Question: which of 11 crystals of three elements has a formation energy of −0.50 eV/atom, within 0.10 eV/atom? The formation energy is calculated with r2SCAN in the unnamed code, one candidate at a time. Known mean nearest-neighbour distances of the candidates, from earlier calculations:

| candidate | structure | mean nearest-neighbour distance (Å) |
|---|---|---|
| Hf3Ta5C8 | R-3m | 2.250 |
| GaBP2 | P-3m1 | 2.194 |
| Sc4AlCu3 | Im-3m | 2.843 |
| Nb2Co3Mo | R-3m | 2.548 |
| GaInAs2 | R-3m | 2.717 |
| HfCdO3 | R-3 | 2.081 |
| In3Au2Pd | R3m | 2.730 |
| W3MoS12 | P4 | 2.189 |
| Si4Se7S | C2 | 2.253 |
| SiSn2Pb | R3m | 2.688 |
| ZrSn3O8 | I-42m | 2.013 |

Guide: among crystals of three elements, earlier results link a larger mean nearest-neighbour distance with a higher formation energy in most cases. HfCdO3 is calculated first and gives −2.76 eV/atom. The value falls short of the target, so the choice moves to a larger mean nearest-neighbour distance. In3Au2Pd (2.730 Å) gives −0.27 eV/atom. A straight line through the last two results puts the target at a mean nearest-neighbour distance of about 2.670 Å. Of those left, SiSn2Pb (2.688 Å) is nearest and gives 0.20 eV/atom. SiSn2Pb moved the result away from the target, against the rule of thumb. So mean nearest-neighbour distance is not all that counts. The search continues. To lower the result, the next crystal has a smaller mean nearest-neighbour distance: Nb2Co3Mo, 2.548 Å, giving 0.02 eV/atom. The last two results give a linear estimate of about 2.144 Å for the mean nearest-neighbour distance. Among the rest, W3MoS12 (2.189 Å) is nearest. It gives −0.44 eV/atom. This crystal meets the target −0.50 eV/atom, and the search ends.